### Locating the share of Te replaced by Se that yields a desired mean nearest-neighbour distance for AlAgTe2 (I-42d)

At which share of Te replaced by Se does the mean nearest-neighbour distance of AlAgTe2 (I-42d) reach 2.5088 Å, within 0.0090 Å? We answer this with PBEsol calculations in the unnamed code. Calculations are available only at 0, 50, 75 and 100 %.

We start at 0 % and obtain 2.6603 Å.

The first run used a setting at one end of the available range and gave a value above the target, so only settings on one side remain. The next run, at 50 %, gives 2.5256 Å.

The last step went in the right direction but not far enough, so 100 % is next. It gives 2.4544 Å.

The runs at 50 % and 100 % enclose the target. An intermediate run at 75 % returns 2.4829 Å.

No available setting meets the tolerance. The target 2.5088 Å falls between the results for 50 % and 75 %, of which 50 % comes closest at 2.5256 Å, and a straight line between them reaches the target near 60 %.

The runs, in the order carried out, are collected in the following table.

```
share replaced (%)  mean nearest-neighbour distance (Å)
0                                                2.6603
50                                               2.5256
100                                              2.4544
75                                               2.4829
```